The aim was to find the biaxial strain in the (001) plane that brings the in-plane stress of LaIrSi3 (I4mm) to −4.9 GPa, within 0.5 GPa. The calculations used PBEsol in the unnamed plane-wave code. The calculations are limited to -2, -1, +1 and +2 %.

We started at +2 % and obtained 4.3 GPa. So far the result is too high. It is known that more stretching needs more tensile stress. The search therefore moves to −1 %. There the value is −2.4 GPa. From the last two runs, a linear estimate puts the target at about −2.1 %. The run at the nearest setting, −2 %, yielded −4.9 GPa. This meets the tolerance. In total, the search required three runs.